Which biaxial strain in the (010) plane gives Mg2Zn3O5 (Imm2) a strain normal to the plane of -0.92 % within 0.09 %? Runs with PBEsol in VASP 6.6.1 answer this. Of all settings, only -1, -0.5, +0.5 and +1 % can be used for runs.

At -1 %: 0.95 %. It is known that a crystal that is stretched in a plane usually gets thinner across it. With the value too high, this favours +0.5 %, which gives -0.45 %. A straight line through the last two runs reaches the target at about +1.00 %. The nearest available setting, +1 %, gives -0.89 %. That matches -0.92 % within tolerance, and the search stops here, after three runs.